# Looking through crystals that contain lanthanum for a set maximum zone-centre phonon frequency without LO shift

The task is to find, among 9 crystals that contain lanthanum, one with a maximum zone-centre phonon frequency without LO shift of 671.3 cm⁻¹, give or take 20.0 cm⁻¹. Each candidate is calculated in turn with MACE-MPA-0 in MACE 0.3.16. The following table shows the volume per atom of each candidate. These values come from earlier calculations.

| candidate | structure | volume per atom (Å³) |
|---|---|---|
| LaY2Al3O9 | Cm | 12.6 |
| La3TiAl2O9 | Cmmm | 11.5 |
| La2FeP2Se | P-6m2 | 31.3 |
| Ba2LaInCu2O7 | Pmm2 | 15.4 |
| LaMnCu | Imma | 18.9 |
| LaYAl2O6 | R3 | 12.0 |
| LaMgNO | P4/mmm | 15.0 |
| La3ScAl2O9 | Cmmm | 11.9 |
| LaNiIrAs2 | P4/nmm | 18.4 |

Among crystals that contain lanthanum, a larger volume per atom usually goes with a lower maximum zone-centre phonon frequency without LO shift. The search uses this as a guide.

We start with Ba2LaInCu2O7. The calculation gives 502.8 cm⁻¹. The result falls short. We turn to a crystal with a smaller volume per atom: La3TiAl2O9, at 11.5 Å³. Its result is 690.9 cm⁻¹. This crystal matches 671.3 cm⁻¹ closely enough. The search is over.